**Tuning the strain normal to the plane of TiNbMoN3 (Amm2) through the biaxial strain in the (001) plane**

We want the biaxial strain in the (001) plane at which TiNbMoN3 (Amm2) has a strain normal to the plane of 1.1 %, give or take 0.1 %. To find it we run PET-OMat-S calculations with UPET. Keep in mind, though, that runs are possible at -1.6, -0.8, +0.8 and +1.6 % and nowhere in between.

We start at +0.8 %, which gives -0.5 %. What we have so far is too low. Physics helps here: a crystal that is stretched in a plane usually gets thinner across it. Following that, the next setting is -1.6 %, and it gives 1.0 %. So we have hit the target of 1.1 % within the tolerance, and it took two runs in total.